Finding the biaxial strain in the (0001) plane at which GaSe (P6_3/mmc) reaches a chosen band gap

The aim here is to find the biaxial strain in the (0001) plane at which the band gap of GaSe (P6_3/mmc) reaches 1.219 eV, within 0.020 eV. This is done with calculations using PBE+D3(BJ) in GPAW. It should be kept in mind that runs are possible only at -2.25, -1.5, -0.75 and 0 %.

At -1.5 %, the first calculation gives 1.139 eV.

This is lower than the target. To see which direction helps, a second run is made at -2.25 %, with a result of 1.210 eV.

This result is close enough to the target of 1.219 eV, and the search stops after two runs.